One candidate at a time, calculations with MGGAC in VASP determine the minimum direct gap until one of 11 crystals of three elements gives 2.7 eV within 0.1 eV. Before these calculations, a relaxation with r2SCAN fixed the crystal structures. The candidates and their known mean atomic masses are as follows.

| candidate | mean atomic mass (u) |
|---|---|
| Ge3Te2Se (I4/mmm) | 92.01 |
| AlGa2As3 (I-4m2) | 65.20 |
| V2MoO8 (Cmm2) | 29.62 |
| Cd3Te2S (P3m1) | 104.08 |
| MgZrN2 (R-3m) | 35.89 |
| PtSnS4 (P2/m) | 73.67 |
| AlGa2Sb3 (I-4m2) | 88.62 |
| MgHfN2 (R-3m) | 57.70 |
| BaZrN2 (P4/nmm) | 64.14 |
| ZnSnSb2 (P-4m2) | 106.90 |
| YCuS2 (P-4m2) | 54.14 |

The search relies on a trend from earlier results for crystals of three elements: where the mean atomic mass is higher, the minimum direct gap is mostly smaller.

A calculation for Cd3Te2S, the first candidate, gives a minimum direct gap of 1.2 eV. Since the value lies below the target, the search picks BaZrN2, whose mean atomic mass of 64.14 u is lower. It gives 1.7 eV. Too low. A candidate with a lower mean atomic mass follows, namely MgZrN2 at 35.89 u, and yields 2.7 eV. The crystal therefore fits the target, which ends the search.